## Screening crystals of four elements by effective electron mass

One candidate at a time, calculations with PBE in VASP determine the effective electron mass until one of 10 crystals of four elements gives 0.624 mₑ within 0.020 mₑ. For each candidate, the band gap is already known from earlier calculations:

| candidate | structure | band gap (eV) |
|---|---|---|
| HfPtSe2S2 | Imm2 | 0.385 |
| ZrHfPb2O6 | P4mm | 2.242 |
| Ba2TaAsO6 | Fm-3m | 2.368 |
| ZrHfGe2Se8 | P2 | 0.625 |
| KLaTeS | R3m | 1.755 |
| CaMgSO | Pmmm | 0.498 |
| Lu2Y2N3F3 | Pm | 1.971 |
| CsGeIBr2 | P4/mmm | 0.611 |
| Ba2Hf2S3O3 | Fmmm | 0.862 |
| Ba2InAgO4 | P4/mmm | 1.201 |

Among crystals of four elements, a larger band gap mostly goes with a larger effective electron mass, according to earlier results. The search uses this to choose candidates.

1. Starting with Ba2Hf2S3O3, the search obtains 0.311 mₑ.
2. Since the value lies below the target, the search picks ZrHfPb2O6, whose band gap of 2.242 eV is larger. It gives 0.333 mₑ.
3. Too low. A candidate with a larger band gap follows, namely Ba2TaAsO6 at 2.368 eV, and yields 0.629 mₑ.

This crystal is the one the search looks for, so the search stops here.